Selecting among crystals that contain gallium by mean nearest-neighbour distance

A mean nearest-neighbour distance of 2.5001 Å, to within 0.0200 Å, is sought among 11 crystals that contain gallium. Each candidate in turn is calculated with MACE-MPA-0 in MACE 0.3.16.

Known values of mean atomic mass for the candidates are as follows.

```
candidate          mean atomic mass (u)
AlGa4As5 (R3m)                     68.0
Al4GaAs5 (Imm2)                    55.2
ScAlGa2N4 (Cm)                     33.4
Mn3GaCo4 (Cmmm)                    58.8
Ga2InBiO6 (P-3m1)                  55.9
ZnGa2GeO6 (P-6m2)                  37.3
Ga2CS (R3m)                        45.9
Ga2Se3 (C2/m)                      75.3
ZnGa4CdO8 (C2/m)                   41.8
Ga5P3N2 (Imm2)                     47.0
GaAuSe2 (R3m)                     106.2
```

Previous work on crystals that contain gallium shows that a higher mean atomic mass usually goes with a larger mean nearest-neighbour distance. Within crystals that contain gallium, this serves as a guide when choosing which candidate to calculate.

1. The first calculation, for ZnGa4CdO8, yields 1.9581 Å.
2. The result is below the target, which points to a crystal with a higher mean atomic mass. Ga2Se3, whose mean atomic mass is 75.3 u, gives 2.4719 Å.
3. Too low, so the search moves to a higher mean atomic mass. GaAuSe2, at 106.2 u, yields 2.4956 Å.

Being within the tolerance, this crystal satisfies the search, and no further candidates are examined.